# Target in-plane stress of PbZrO3 (Amm2) by varying the biaxial strain in the (100) plane

Using Quantum ESPRESSO and PBEsol, we sought the biaxial strain in the (100) plane at which the in-plane stress of PbZrO3 (Amm2) comes to -10.0 GPa, with a tolerance of 0.8 GPa. No setting other than -3, -1.5, +1.5 and +3 % can be run.

At -1.5 %, the starting value is -4.2 GPa.

So far the result is too high, and more stretching needs more tensile stress. The search therefore moves to -3 %, with -9.5 GPa.

That is within tolerance, so no further run is needed. The search took two runs.